One candidate at a time, r2SCAN calculations in VASP 6.6.1 give the shear modulus of 8 crystals of space group P4/mmm that contain indium, until one reaches 62.35 GPa within 4.00 GPa. Earlier calculations provide the formation energies below for the candidates.

```
candidate,formation energy (eV/atom)
AgInTe2,-0.23
In2AsP,-0.11
Ba2InSbO6,-2.39
TiIn,-0.25
ScInN2,-1.03
MnIn2,-0.04
GaInAs2,0.19
Sc5InN6,-1.82
```

For crystals of space group P4/mmm that contain indium, earlier results show that a higher formation energy mostly goes with a lower shear modulus, and the choice of candidates follows this. First, MnIn2 is calculated: 31.73 GPa. The result is too low. Next is ScInN2, whose formation energy is lower (-1.03 eV/atom), giving 126.46 GPa. A straight line through the last two results puts the target at a formation energy of about -0.36 eV/atom. Of those left, TiIn comes nearest (-0.25 eV/atom) and gives 62.19 GPa. This is within tolerance of the target, 62.35 GPa, so this crystal is the one sought. The search took three runs.